We search 11 crystals that contain aluminium for one with a bulk modulus of 43.60 GPa, within 5.00 GPa, computing candidates one by one with PET-OMat-S in UPET 0.3.1. Known values of the formation energy, taken from earlier calculations, are given for all candidates in the table.

| candidate | structure | formation energy (eV/atom) |
|---|---|---|
| Y2Al3Ga3N8 | Pm | -0.989 |
| Hf8Al3Ge | P422 | -0.375 |
| Al2GaInSb4 | Pm | -0.122 |
| InAlSb2 | P3m1 | -0.109 |
| Al2InAsP2 | P3m1 | -0.423 |
| Li2AlGaTe2Se2 | P1 | -0.832 |
| Al3As2P | Cc | -0.528 |
| AlPd7 | Fm-3m | -0.321 |
| Sc5Al2InN8 | I-4m2 | -1.336 |
| Al5Ga2N7 | R3m | -1.175 |
| Al2GaPt2 | P3m1 | -0.861 |

For crystals that contain aluminium, earlier results mostly pair a higher formation energy with a lower bulk modulus. Candidates are picked with this in mind.

For Hf8Al3Ge, the first candidate, the result is 114.17 GPa. The value lies above the target. Next is InAlSb2, whose formation energy of -0.109 eV/atom is higher, and it gives 42.48 GPa. Here the search ends, since this is the crystal that was looked for.